Here we search for the thickness of a film with (001) faces that gives IrW (Pmma) a mean nearest-neighbour distance of 2.700 Å, with a tolerance of 0.003 Å, by running r2SCAN calculations in VASP. Runs are available at 4.8, 9.6, 14.4 and 19.2 Å and at no other settings.

The first run, at 19.2 Å, gives 2.715 Å.

The value from the first run, made at the end of the range, is too high. The remaining settings all lie on one side, so 9.6 Å comes next. It yields 2.701 Å.

We are now close enough to the target of 2.700 Å, and the search is complete after two runs.